This section looks for the share of O replaced by Se at which the lattice parameter a of Ta2O5 (Cmmm) comes to 3.783 Å (to within 0.003 Å). The calculations use r2SCAN in the unnamed plane-wave code. Calculations can be run only at the following settings: 0, 2, 3.33 and 5 %.

A first calculation at 3.33 % yields 3.816 Å.

Too high, then. Since one run alone does not indicate the direction, we make a second at 5 % and obtain 3.782 Å.

The result falls within the tolerance, so no further runs are needed. In all, two runs were made.